We require a crystal, from 16 crystals that contain cadmium, whose band gap is 0.764 eV (tolerance 0.060 eV). Each candidate is calculated in turn with the unnamed plane-wave code at the r2SCAN level. The geometries used here are those obtained from an earlier relaxation with PBE.

The following table gives the known mean atomic mass for every candidate.

```
candidate     structure  mean atomic mass (u)
CaZn4CdO6            Cm                  42.5
Zn4CdSnO6            Cm                  49.1
Hf4CdPd            C2/m                 155.5
Cd2Bi          P6_3/mmc                 144.6
MgCd5O6            P3m1                  56.9
MgCd3O4              Cm                  53.2
CdSnO3               Cm                  55.8
CsLiCdF4         P4/mmm                  46.9
MgZnCd4O6          P3m1                  52.9
Cd3HgO4            C2/m                  75.2
CdPbSeS             R3m                 107.7
CdGeAs2           I-42d                  83.7
Cd2BiBr           P-6m2                 128.4
Ba2Cd2BiAsF2       P4mm                 102.7
CdRuSbP             R3m                  91.6
BaCaCd4Sb4         P2/m                 111.4
```

In crystals that contain cadmium, earlier calculations show the band gap tending to be smaller when the mean atomic mass is higher. Candidates are chosen with this in mind.

Cd2BiBr was calculated first and gives 0.000 eV.

Next comes Ba2Cd2BiAsF2, chosen for its lower mean atomic mass of 102.7 u because the last result was too low, and it yields 0.793 eV.

Ba2Cd2BiAsF2 gives 0.793 eV, which satisfies the target. In total, two runs were needed.